The aim is to find the share of S replaced by Te that brings the Young's modulus of PbS (rock salt) to 60.1 GPa within 0.8 GPa. We calculate this with PBE in VASP. We compute this quantity only at 0, 25, 50, 75 and 100 %.

We start at 0 % and obtain 76.5 GPa. The search starts at one end of the range, where the value turns out too high. The remaining settings all lie on one side, and the run with 50 % returns 64.8 GPa.

Drawing a straight line through the two latest results places the target at about 70 %. At the nearest setting, 75 %, we find 61.8 GPa. From a linear estimate, the target lies at about 89 %. The nearest setting we can use is 100 %, and it yields 59.8 GPa. This run satisfies the tolerance and completes the search.